### Solving for biaxial strain in the (10-10) plane at a prescribed c-axis lattice thermal conductivity at 300 K of SiC (wurtzite)

We seek the biaxial strain in the (10-10) plane that brings the c-axis lattice thermal conductivity at 300 K of SiC (wurtzite) to 609 W/(m K), within 7 W/(m K), using PBEsol calculations in VASP 6.6.1. Given: calculations can be carried out at -2.25, -1.5, -0.75 and 0 % and at no intermediate or further setting.

Run 1 (−0.75 %): 507 W/(m K). The value is too low. One run does not give the direction, so a second run follows at 0 %: 459 W/(m K). The last two runs, joined by a straight line, put the target near −2.34 %. Run at −2.25 %, the closest available: 607 W/(m K). This is within the tolerance, and the search ends.

Summary of runs in the sequence carried out:

```
strain (%),c-axis lattice thermal conductivity at 300 K (W/(m K))
-0.75,507
0,459
-2.25,607
```